Among 12 crystals of space group P2/m, the search looks for a formation energy of -0.97 eV/atom, within 0.06 eV/atom. Each candidate is calculated in turn with PBEsol in VASP 6.6.1. The candidates and their known mean atomic masses:

```
candidate   mean atomic mass (u)
InAu3Sb                   165.50
Co2CuAgSn4                 95.52
Al2NiCu                    44.05
NiMo3                      86.64
ZrNbMo2N4                  54.01
LiVI2F                     66.14
Sn4TeSeS2                  93.19
Cr3RuAs4                   69.59
AlInCu2O4                  41.61
CsYGa4H4                   50.47
HfSn3O8                    55.22
AlMo                       61.47
```

The choice is guided by earlier results for crystals of space group P2/m: where the mean atomic mass is higher, the formation energy is mostly higher as well. For Co2CuAgSn4, the first candidate, the result is -0.05 eV/atom. The result exceeds the target, so the search moves to a lower mean atomic mass: ZrNbMo2N4 (54.01 u) yields -1.00 eV/atom. The match to -0.97 eV/atom identifies this crystal as the one sought. Two runs were made in all.